**ZrZn2 (cubic Laves): finding the right strain along [001] under uniaxial stress for a target Drude plasma energy**

Take ZrZn2 (cubic Laves). Which strain along [001] under uniaxial stress gives it a Drude plasma energy of 3.94 eV, to within 0.01 eV? We'll find out by running PBEsol in the unnamed code. Runs are possible at -3, -2, -1 and 0 %. That's the full list.

The first run is at −3 %, and it gives 3.75 eV.

Too low at the extreme setting. So we can drop that end and look only the other way. −1 % is next. The result is 3.94 eV.

That is inside the tolerance. We end the search after two runs.